Problem: determine the thickness of a film with (0001) faces that gives Na3Sb (P6_3/mmc) a band gap of 0.56 eV ± 0.01 eV. Method: WC, as run in FLEUR MaX-R8.1. Before these calculations, the structures had been relaxed with a different method, PBEsol. For this question, the available settings are 4.7, 9.5, 14.2 and 18.9 Å only.

Starting at 4.7 Å, the calculation gives 0.66 eV.
An extreme setting was used first, and the value it produced is above the target. Because no setting lies further out, the search proceeds inward to 9.5 Å, which gives 0.65 eV.
The value moved toward the target without reaching it, so we continue to 14.2 Å. The result is 0.59 eV.
The last step went in the right direction but not far enough. The next run is at 18.9 Å, further on, and gives 0.56 eV.
The result lies within the tolerance of the target value, and the search stops after four runs.